## A crystal with the wanted band gap among crystals of space group I-4 that contain arsenic

Goal: find which of 11 crystals of space group I-4 that contain arsenic has a band gap of 0.540 eV, within 0.050 eV. Candidates are calculated one at a time with PBEsol in the unnamed plane-wave code.

Earlier calculations have already provided the formation energy of every candidate:

| candidate | formation energy (eV/atom) |
|---|---|
| Be2GeSnAs4 | -0.1528 |
| Al5Sb4As | -0.1762 |
| MgCdPb2As4 | -0.0123 |
| Cd2SiGeAs4 | -0.0777 |
| ZnCdSi2As4 | -0.1275 |
| MgCdSi2As4 | -0.1966 |
| NbAsS4 | -0.3430 |
| Hg2GeSnAs4 | 0.0173 |
| Zn2SiGeAs4 | -0.1502 |
| Ga5AsP4 | -0.3894 |
| Mg2GeSnAs4 | -0.2484 |

In earlier results for crystals of space group I-4 that contain arsenic, the band gap is mostly smaller where the formation energy is higher. This is used to pick candidates. Starting with Ga5AsP4, we obtain a band gap of 1.415 eV. This is too high, so next is a crystal with a higher formation energy: Be2GeSnAs4, with -0.1528 eV/atom. It gives 0.555 eV. With the target, 0.540 eV, met, this is the crystal sought. The search ends after two runs.